The ionisation energy of InS (single layer) is to be brought to 6.249 eV, within 0.020 eV, by choosing the biaxial strain in its plane. Calculations use PBEsol+D3 in SIESTA. Only the settings 0, +1.5, +3 and +6 % are available for calculation.

At +6 %, the first run yields 6.103 eV. A value that is too low at the end of the range leaves only one direction open. This was the case for the first run. The next run used +3 %. The calculation gave 6.258 eV. This result matches the target of 6.249 eV within the tolerance. The search ends here, after two runs. Exactly 6.249 eV corresponds to about +3.17 % when interpolated between the runs.